Locating the strain along [111] under uniaxial stress at which MgAl2O4 (spinel) attains a given band gap

At which strain along [111] under uniaxial stress does the band gap of MgAl2O4 (spinel) come to 7.59 eV, to within 0.01 eV? This question is addressed through LMBJ calculations carried out in VASP 6.6.1. Before the present calculations, r2SCAN had been used to relax the crystal structures. Only the settings -1.2, 0, +1.2 and +2.4 % are open to calculation in the present work.

The initial run was made at 0 % and produced 7.70 eV.

The value exceeds the target, but from one run it cannot be told which way to go. A second calculation at -1.2 % was carried out for this reason and yielded 7.71 eV.

The last step went in the wrong direction, so the next run was made on the other side, at +1.2 %. It gave 7.59 eV.

The search is therefore complete, having required three runs in total.